Calculations with PET-OMat-S in UPET determine the volume per atom of 11 crystals of space group I-42m, one at a time, until one comes to 7.73 Å³, within 0.70 Å³.

The mean atomic mass is already known for each candidate:

| candidate | mean atomic mass (u) |
|---|---|
| Cu2HgGeS4 | 66 |
| CdAu2SnSe4 | 118 |
| B4AsP3 | 26 |
| Al4As3P | 45 |
| Zn2InCuSe4 | 78 |
| CdCu2SiS4 | 49 |
| MgBe3O4 | 14 |
| Al4SiSN2 | 25 |
| Ga3InP4 | 56 |
| Be3CoO4 | 19 |
| MgCd2HgS4 | 72 |

For crystals of space group I-42m, earlier results link the mean atomic mass to the volume per atom: where the mean atomic mass is higher, the volume per atom is mostly larger. The choice of candidates follows this.

A first calculation for CdAu2SnSe4 yields 28.61 Å³. With the value too high, the next candidate is Al4SiSN2, with a lower mean atomic mass (25 u). It yields 15.37 Å³. This is too high, so a crystal with a lower mean atomic mass is next: MgBe3O4, at 14 u. It gives 8.17 Å³. This crystal meets the target of 7.73 Å³, so the search stops here.